Which biaxial strain in the (010) plane gives La5YO9 (Cm) a band gap of 3.683 eV, within 0.007 eV? This is found by calculation, with PBEsol in SIESTA 5.4.2. No setting other than -3.6, -2.4, -1.2 and 0 % can be run.

The search begins at -3.6 %, which gives 3.622 eV. Since the first run sat at the edge of the available settings and its value was too low, the remaining settings all lie on one side. Of these, -2.4 % is tried next and gives 3.683 eV. That meets the target of 3.683 eV within the tolerance, so no further runs are needed.